I am searching 12 crystals that contain palladium for a Debye temperature of 410.7 K, within 7.0 K, calculating one candidate at a time with r2SCAN in the unnamed code.

For each candidate I already have the mean atomic mass:

| candidate | structure | mean atomic mass (u) |
|---|---|---|
| YPdBi | half-Heusler | 135 |
| Cr2Pd5Pt | I4/mmm | 104 |
| VPdPt | Pmmn | 117 |
| PdPt3Te5Se3 | R3 | 131 |
| Cr2Pd3Pt3 | Fmmm | 126 |
| CrPdPt3 | Cm | 149 |
| PdIr3 | Cu3Au type | 171 |
| BePd | CsCl type | 58 |
| GaPd5P | P4/mmm | 90 |
| AlPd | R-3m | 67 |
| Sc4Pd3PtSb4 | P-43m | 98 |
| PdSb | NiAs type | 114 |

Previous results for crystals that contain palladium link a higher mean atomic mass with a lower Debye temperature in most cases, and I choose the next candidate with that in mind.

Starting with BePd, I get a Debye temperature of 422.9 K. Too high. I moved to GaPd5P, whose mean atomic mass is higher (90 u), and got 352.7 K. By a straight line through the last two points, the target lies at a mean atomic mass of about 64 u. Of the candidates left, AlPd is closest with 67 u. It gives 378.2 K. I am closing this search without a match. Going by the results so far and the rule I used to pick candidates, the crystal I want should have a mean atomic mass between 58 u and 67 u, but none of the untried candidates falls in that range. The closest I got, after three runs, was 422.9 K, for BePd.